Search over pressure for a target lattice parameter c in BaTi2SnS6 (P4/mmm)

At which pressure does BaTi2SnS6 (P4/mmm) reach a lattice parameter c of 9.4850 Å, to within 0.0040 Å? This is settled by PBE calculations run in VASP. Of all possible settings, only 0, 0.5, 1 and 2 GPa can be used in a run.

Starting point 0 GPa yields 9.5246 Å. Because pressure usually shortens the lattice parameters, a value that is too high means stepping toward 1 GPa. Result: 9.4863 Å. Close enough to 9.4850 Å. Done after two runs.